Calculations with PBE in VASP 6.6.1 are used to find the share of As replaced by Sb at which the lattice parameter b of Al2AsP (Pm) matches 4.0869 Å, with a tolerance of 0.0080 Å. Runs were possible at 0, 33.3, 66.7 and 100 % only, and the discussion below is confined to these settings.

As a starting point, the calculation at 100 % gives 4.1418 Å. With the initial run placed at the end of the range and its result lying above the target, every remaining candidate setting lies on a single side. Of these, 33.3 % is taken next, and it gives 4.0283 Å.

The straight line defined by the last two results crosses the target at roughly 68 %. The run at 66.7 %, the nearest setting, gives 4.0849 Å. The deviation from the target is within the tolerance. The search is accordingly complete after three runs.